For Ge2OF2 (C2/m), we look for the biaxial strain in the (001) plane at which the band gap comes to 3.84 eV within 0.01 eV. All runs use mBJ and are done in VASP. All calculations start from structures relaxed earlier with r2SCAN+rVV10. Runs can be done at -1.5, -1, -0.5 and 0 %, but not at any setting in between or beyond.

The first run, at −1.5 %, gives 3.70 eV. The first run used the setting at one end of the range, and its value came out too low. That leaves only settings on one side, so the next run uses −0.5 %. It gives 3.79 eV. A linear estimate from the last two runs points to about +0.06 %. We use 0 %, the nearest setting we can run, and obtain 3.84 eV. That meets the target of 3.84 eV. The search is complete after three runs.